To find the biaxial strain in the (001) plane that gives Hf2Pd (I4/mmm) a volume per atom of 18.885 Å³ (within 0.010 Å³), I ran the unnamed code with PBEsol at several settings. The calculations can only be done at -1, -0.5, 0, +0.5 and +1 %, so those are the values to pick from.

I started at +1 %. That gave 18.952 Å³. The value is too high. From physics, stretching a crystal usually gives it more volume. So the next run uses +0.5 %. The result is 18.885 Å³. This lies within the tolerance of the target. The search took two runs.